Among 8 crystals that contain bismuth, a crystal is sought with an effective electron mass of 0.41 mₑ, within a tolerance of 0.02 mₑ. The effective electron mass of each candidate is calculated in turn with LDA, using GPAW 26.7.0. The crystal structures had been relaxed beforehand with r2SCAN+D3(BJ). The minimum direct gap of each candidate is known from earlier calculations and is listed below.

```
candidate           minimum direct gap (eV)
BiCl (C2/m)                            0.40
Bi2S3 (Pnnm)                           0.45
Bi2SeO5 (Aem2)                         2.93
Bi2Se2ICl (Pmn2_1)                     1.50
BiTeBr (Pnma)                          1.13
BiSBr (Pnma)                           1.82
BiSbS2I2 (Pmn2_1)                      1.54
BiBr3 (C2/m)                           2.54
```

For crystals that contain bismuth, earlier results suggest that a larger minimum direct gap usually accompanies a larger effective electron mass, and the candidates are chosen with this in mind. The search begins with Bi2S3, whose effective electron mass is calculated to be 0.14 mₑ. Being too low, this value points to a crystal with a larger minimum direct gap. BiSbS2I2, with 1.54 eV, is calculated next and gives 0.32 mₑ. On a linear estimate, the target should be met at a minimum direct gap near 2.08 eV. BiSBr, with a minimum direct gap of 1.82 eV, is the nearest of the remaining crystals and gives 0.38 mₑ. This result is too low, so a crystal with a larger minimum direct gap is taken next: BiBr3, with a minimum direct gap of 2.54 eV. It gives 0.63 mₑ. On the basis of the results obtained so far and the criterion that guided the search, the desired crystal would be expected to have a minimum direct gap between 1.82 eV and 2.54 eV. None of the remaining candidates falls within this interval, and the search therefore ends without a match. The closest result was that of BiSBr, at 0.38 mₑ.